Searching films with (11-20) faces for a target surface energy

This search looks for a surface energy of 0.655 J/m², within 0.040 J/m², among 9 films with (11-20) faces, calculating one candidate at a time with PBEsol+D3 in SIESTA. Earlier calculations provide these mean nearest-neighbour distances for the candidates:

```
candidate        crystal structure   film  mean nearest-neighbour distance (Å)
InN(11-20)                wurtzite  9.0 Å                                2.131
LaAuO2(11-20)                 R-3m  5.8 Å                                2.073
CdTe(11-20)               wurtzite  9.2 Å                                2.766
GaInSb2(11-20)                P3m1  9.1 Å                                2.694
MgGeN2(11-20)                 P3m1  9.6 Å                                1.869
CdS(11-20)                wurtzite  6.2 Å                                2.474
MgZnSe2(11-20)                 R3m  4.1 Å                                2.431
Zn3Te2Se(11-20)               P3m1  6.4 Å                                2.522
CdO(11-20)                wurtzite  9.1 Å                                2.153
```

Earlier results for films with (11-20) faces show that a larger mean nearest-neighbour distance mostly goes with a lower surface energy. This guides the choice.

The first candidate is MgGeN2(11-20), with a surface energy of 1.504 J/m².

The value exceeds the target, which points to a larger mean nearest-neighbour distance. CdS(11-20), with 2.474 Å, gives 0.660 J/m².

That matches the target of 0.655 J/m², so this is the crystal sought. The search ends after two runs.